Using tblite 0.8.0 with GFN1-xTB, we search for the share of Al replaced by Ga that gives Al2AsP (P-4m2) a density of 3.44 g/cm³, accepting any result within 0.06 g/cm³ of this value. Only the settings 0, 25, 50, 75 and 100 % are admissible in the runs, which means that the search proceeds over these values alone.

At 75 %, the starting point of the search, the result is 4.10 g/cm³. Because the value is too high and the direction of the change is not yet known, a second calculation is carried out at 25 %, giving 3.45 g/cm³. This lies within the tolerance around the target of 3.44 g/cm³, so the search ends here after two runs.